KNaH4N2 (Pm): finding the pressure that gives the wanted density

The task: find the pressure at which KNaH4N2 (Pm) has a density of 1.82 g/cm³, within 0.02 g/cm³. We use PET-OMat-S in UPET 0.3.1 for each run. Keep the available settings in mind. They are 0, 1.5, 3 and 4.5 GPa, and nothing in between.

The first run, at 0 GPa, gives 1.54 g/cm³. The last value was too low. Since pressure raises the density, the right move is toward 3 GPa. The result there is 1.81 g/cm³. Good, that is within the tolerance. No more runs are needed.